For AlGaSeS (P3m1), the biaxial strain in the (0001) plane is sought at which the band gap comes to 1.292 eV, with a tolerance of 0.010 eV. The runs are optB88-vdW calculations performed in SIESTA. The calculations were performed on structures relaxed beforehand with PBE+D3(BJ). Runs can be performed at -1.2, 0, +1.2 and +2.4 % and at no other settings.

At +1.2 %, the first calculation yields 1.224 eV. As the result is too low and its dependence on the setting is not yet known, a second run follows at +2.4 %, which yields 1.137 eV. The straight line through the two most recent results meets the target at roughly +0.3 %. At 0 %, the nearest setting that can be used, the calculation gives 1.296 eV. This value meets the target of 1.292 eV within the tolerance, and no further run is needed.

The runs described above are listed below in the order in which they were performed.

| strain (%) | band gap (eV) |
|---|---|
| 1.2 | 1.224 |
| 2.4 | 1.137 |
| 0 | 1.296 |